### Screening crystals that contain tungsten for a given Young's modulus

Among 12 crystals that contain tungsten, the search looks for a Young's modulus of 132 GPa, allowing 2 GPa. Each candidate is calculated separately with rVV10 in the unnamed code. Earlier calculations give the volume per atom of each candidate:

| candidate | volume per atom (Å³) |
|---|---|
| TaWTe4 (P-3m1) | 27.45 |
| WMo3Se8 (P-6m2) | 21.35 |
| ZnWO4 (P2/c) | 11.40 |
| PtWTe4 (P2/m) | 27.59 |
| WMoTe4 (Pmmn) | 26.61 |
| WSnTeS3 (P2_1/m) | 24.29 |
| TaWS4 (P-3m1) | 19.33 |
| WMoTe2S2 (Cm) | 22.97 |
| WTe2 (P6_3/mmc) | 26.63 |
| W3MoSe2S6 (P3m1) | 19.25 |
| NbWS4 (P-6m2) | 19.30 |
| CrW2MoO12 (Cm) | 12.65 |

The choice of the next candidate follows a trend from earlier results for crystals that contain tungsten: where the volume per atom is larger, the Young's modulus is mostly lower. For PtWTe4, the first candidate, the Young's modulus is 56 GPa. Below target, so the next candidate is ZnWO4, with a smaller volume per atom of 11.40 Å³. It gives 131 GPa. The crystal meets the criterion, so no further candidate is needed. Total: two runs.